The question here is which biaxial strain in the (001) plane gives LuTa2InO8 (P2) a volume per atom of 12.59 Å³, within 0.03 Å³. We calculate the volume per atom with PET-OMat-S+D3(BJ), using UPET 0.3.1. We can only run the calculations at -1.5, 0, +1.5 and +3 %.

At 0 %, our first run yields 12.38 Å³. So far the result is too low. We know that stretching a crystal usually gives it more volume. This points to +3 %, which yields 12.80 Å³. Drawing a straight line through the last two results, we place the target at about +1.5 %. At +1.5 %, the nearest setting we can use, the result is 12.59 Å³. This meets the target of 12.59 Å³ within the tolerance, and the search finishes after three runs.